I sought the biaxial strain in the (001) plane at which the minimum direct gap of W3MoO12 (P4) reaches 0.79 eV within 0.04 eV, using PBEsol calculations in VASP. Calculations can be carried out only at the following settings: -2, -1, 0, +1 and +2 %.

The first run, at +1 %, gave 0.43 eV. The result is too low, but one point cannot show the direction of change, so I added a run at 0 %. This gave 0.71 eV. The result approached the target but did not reach it. Going on to −1 % gave 0.81 eV. This lies within the tolerance around the target of 0.79 eV, so I ended the search after three runs.

Below, each of the runs described above appears in the order in which I performed it.

| strain (%) | minimum direct gap (eV) |
|---|---|
| 1 | 0.43 |
| 0 | 0.71 |
| −1 | 0.81 |